# A crystal with a chosen bulk modulus among crystals that contain carbon

Among 8 crystals that contain carbon, we search for a bulk modulus of 171.81 GPa, with a tolerance of 1.00 GPa. The bulk modulus is calculated for one candidate after another, with AM05 in SIESTA. The following table gives the formation energy of every candidate, taken from earlier calculations.

| candidate | structure | formation energy (eV/atom) |
|---|---|---|
| TaMoC2 | P4/mmm | -0.31 |
| VC | rock salt | -0.54 |
| SiCO4 | F-43m | -1.65 |
| TaNbC2 | P4/mmm | -0.67 |
| Ta3NbC4 | Pm-3m | -0.68 |
| TaC | rock salt | -0.71 |
| Ta3MoC4 | Pm-3m | -0.50 |
| HfTa3C4 | Pm-3m | -0.79 |

Among crystals that contain carbon, a higher formation energy mostly goes with a higher bulk modulus. This is known from earlier results. It guided my choice. The first candidate is TaNbC2. Its bulk modulus comes out as 337.97 GPa. This is too high. So we pick a crystal with a lower formation energy: SiCO4, with -1.65 eV/atom. It gives 171.54 GPa. That matches the target of 171.81 GPa within the tolerance. The search ends with this crystal.